At which shear strain ε_xy does the energy above the undeformed crystal of ScAl3 (Cu3Au type) come to 6.4 meV/atom, within 0.3 meV/atom? Calculations with PBEsol in the unnamed plane-wave code answer this. The data set covers +0.33, +0.67, +1, +1.33, +1.67 and +2 % and no intermediate settings.

The search opens with a run at +1.67 %, which gives 4.5 meV/atom.

So far the result is too low, and the energy rises as the crystal is deformed further. This points to +2 % as the next setting. It gives 6.5 meV/atom.

Since this lies within the tolerance of the target, no further runs are needed.